The question here concerns GeSb2Se4 (I-4m2): for what pressure is its density equal to 5.73 g/cm³, within 0.01 g/cm³? I address it with MACE-MPA-0, as implemented in MACE. Calculations are available only at the following settings: 0, 0.5, 1 and 1.5 GPa.

The first run, at 0.5 GPa, gives 5.71 g/cm³. The value so far is too low. Since pressure raises the density, I move to 1.5 GPa, which gives 5.82 g/cm³. The results at 0.5 GPa and 1.5 GPa fall on either side of the target. A run at 1 GPa, between them, gives 5.77 g/cm³. No setting meets the tolerance. The target of 5.73 g/cm³ lies between the results for 0.5 GPa and 1 GPa, two neighbouring settings, but neither comes close enough. The nearer of the two is 0.5 GPa, with 5.71 g/cm³, and a straight line between the two results reaches the target at about 0.67 GPa.